# Selection from crystals that contain germanium by formation energy

This search looked among 11 crystals that contain germanium for one with a formation energy of -1.9630 eV/atom, within 0.0800 eV/atom, calculating one candidate after another with SevenNet-0+D3(BJ) in SevenNet 0.13.0.

The table below lists the volume per atom of each candidate, taken from earlier calculations.

| candidate | structure | volume per atom (Å³) |
|---|---|---|
| HfSi2GeO8 | Cmm2 | 9.486 |
| HfPdGe | half-Heusler | 18.606 |
| SiGeO4 | Pmn2_1 | 8.714 |
| Ge2N2O | Cmc2_1 | 13.845 |
| Zn2GeO4 | I-42d | 12.330 |
| Li2SiGeO5 | Cc | 12.008 |
| Ga4GeSb2Te | Fmm2 | 27.797 |
| Li8Ge2SO7 | Pm | 10.498 |
| Si2GeSnO8 | Cmm2 | 9.363 |
| MgCdGe2O6 | R3 | 10.661 |
| ZrHfSiGeO8 | I-4 | 10.166 |

For crystals that contain germanium, a larger volume per atom had mostly gone with a higher formation energy in earlier results, and this was used to decide which candidate to try. First, SiGeO4 was calculated: -2.2366 eV/atom. Being too low, the result pointed to a larger volume per atom. Li8Ge2SO7 (10.498 Å³) was calculated next and gave -1.9436 eV/atom. Its result matched -1.9630 eV/atom within the tolerance, which made it the crystal looked for.